# Minimum direct gap of Ga3InSe2S2 (P3m1) as a function of biaxial strain in the (0001) plane

The target is a minimum direct gap of 1.44 eV for Ga3InSe2S2 (P3m1), within 0.02 eV. The setting to vary is the biaxial strain in the (0001) plane. Each run uses PBE+D4 in VASP 6.6.1. The choice of setting is limited to -2.25, -1.5, -0.75 and 0 %.

We begin at 0 % and get 0.94 eV. The first value was too low, and it came from an end setting. Only one direction is open. The next run uses -0.75 % and gives 1.10 eV. From the last two runs, a straight line puts the target at about -2.34 %. The nearest setting is -2.25 %. There we get 1.43 eV. That is close enough. The search took three runs.